This search looks for the biaxial strain in the (001) plane at which the minimum optical phonon frequency of Sc3InN4 (Cmmm) hits 126.13 cm⁻¹ to within 0.70 cm⁻¹, using PBEsol as implemented in the unnamed plane-wave code. Runs are possible only at -1.2, 0, +1.2 and +2.4 %.

Our first setting is 0 %. It gives 136.10 cm⁻¹. Too high, but one point says nothing about the direction. A second run at -1.2 % gives 140.06 cm⁻¹. The linear estimate from the two latest results is about +3.0 %. At +2.4 %, the nearest available setting, the result is 126.13 cm⁻¹. This is within the tolerance, and the search is complete after three runs.